Problem: which of 11 films with (11-20) faces has an electron affinity of 3.88 eV, within 0.04 eV? We calculate the electron affinity one candidate at a time, with PBE in CP2K. The table lists the band gap of each candidate. These values come from earlier calculations.

```
candidate,crystal structure,film,band gap (eV)
MgSiN2(11-20),R3m,4.6 Å,1.2
B2PN(11-20),P3m1,5.8 Å,0.9
ZnS(11-20),P6_3mc,7.7 Å,2.6
GaInSb2(11-20),P3m1,9.1 Å,0.9
Zn2TeSe(11-20),R3m,6.3 Å,1.8
HfZnSb2(11-20),R3m,4.5 Å,0.6
Al2Ga5In3N10(11-20),–,"8 Å, Al at the surface",1.0
GaCuO2(11-20),P6_3/mmc,6.0 Å,0.5
In2AsP(11-20),R3m,10.7 Å,0.8
Sn2SeS(11-20),R-3m,8.4 Å,0.9
Ba2SO(11-20),P3m1,9.2 Å,2.1
```

Among films with (11-20) faces, a larger band gap mostly goes with a smaller electron affinity. This is known from earlier results. It helps us choose the next candidate.

1. A first calculation for Al2Ga5In3N10(11-20) yields an electron affinity of 4.59 eV.
2. We are above the target. We therefore move to a larger band gap. The candidate Zn2TeSe(11-20) has 1.8 eV and gives 3.57 eV.
3. The result falls short of the target. The next candidate should have a smaller band gap. We take MgSiN2(11-20), whose band gap is 1.2 eV, and obtain 3.90 eV.

This lies within the tolerance. The search therefore stops at this crystal.